At which strain along [1-100] under uniaxial stress does Al5GaN6 (P31m) have a transverse strain of -0.23 %, within 0.02 %? Calculations with PET-MAD-S 1.6+D3(BJ) in UPET provide the answer. Runs exist for -1, -0.5, +0.5 and +1 % and for no other settings, so the question has to be answered on this grid.

The first run, at +0.5 %, gives -0.12 %. Our current result is too high. We know from physics that a crystal that is stretched in one direction usually shrinks across it. This points to +1 % as the next setting, and the calculation gives -0.24 %. This is within the tolerance of the target, so the search ends here.